## Finding the share of Si replaced by C at which Si (I4/mmm) reaches a given volume per atom

The problem is to find the share of Si replaced by C at which the volume per atom of Si (I4/mmm) reaches 10.83 Å³, within 0.80 Å³. Calculations with LDA in SIESTA are used to answer it. The admissible settings for a run are 0, 25, 50, 75 and 100 %. No other values can be treated.

We begin at 0 %, which yields 21.04 Å³. The first run was made at the extreme setting, and the value obtained is too high. Only settings on one side remain, so 25 % is taken next. It gives 15.15 Å³. From a linear estimate based on the last two runs, the target should be reached at about 43 %. The run at 50 %, the nearest possible setting, gives 11.18 Å³. This agrees with the target within the tolerance, and the search concludes.